### Progress report: searching crystals that contain gallium for a chosen density of states at the Fermi level

Among 13 crystals that contain gallium, we want one with a density of states at the Fermi level of 0.300 states/eV per atom, accepting a deviation of up to 0.010 states/eV per atom. The candidates are run one by one with r2SCAN in the unnamed code. Before these calculations, the structures had already been relaxed with PBE. The mean atomic mass is already known for each candidate and is listed in the table below.

| candidate | structure | mean atomic mass (u) |
|---|---|---|
| Al2GaPd2Pt | Cmmm | 88.60 |
| GaInGeSe4 | I-4m2 | 81.87 |
| Al2GaPtRu2 | Cmmm | 86.82 |
| Al2GaCo2Pt | Cmmm | 72.77 |
| Ti2GaCuO6 | P4/mmm | 32.50 |
| Al2Ga3Fe5 | C2/m | 54.24 |
| NaGaInCuO4 | P3m1 | 41.88 |
| Al2Ga3Co5 | R-3m | 55.78 |
| Mn2AlGa | Pmmm | 51.65 |
| Mn5Al2Ga3 | C2/m | 53.78 |
| ScGaGeSe4 | I-4m2 | 71.88 |
| Al2GaNi2Pt | Cmmm | 72.69 |
| Mn6GaAuC2 | P4/mmm | 62.03 |

Among crystals that contain gallium, a higher mean atomic mass has mostly gone together with a lower density of states at the Fermi level in earlier results. That trend helps decide which candidate to try next. The search begins with Al2GaPtRu2, with a density of states at the Fermi level of 0.201 states/eV per atom. The result is below the target, which points to a crystal with a lower mean atomic mass. Next is Al2GaCo2Pt (72.77 u), giving 0.295 states/eV per atom. With this value inside the tolerance, the search is complete and this crystal is the answer.